# Finding the uniaxial strain along x at which HgS (zinc blende) reaches a wanted volume per atom

We look for the uniaxial strain along x at which HgS (zinc blende) has a volume per atom of 26.1 Å³ (to within 0.1 Å³), using PBEsol in the unnamed plane-wave code. Runs can be performed at -1.26, 0, +2.85 and +4.04 %, but not at any intermediate setting.

The first calculation, at +4.04 %, yields 26.4 Å³. Given that stretching a crystal usually gives it more volume, we step from a result that is too high to 0 %. There we find 25.4 Å³. A linear estimate from the last two results points to about +2.8 %, so we run at +2.85 % and obtain 26.1 Å³. This matches the target of 26.1 Å³ within the tolerance, so the search ends.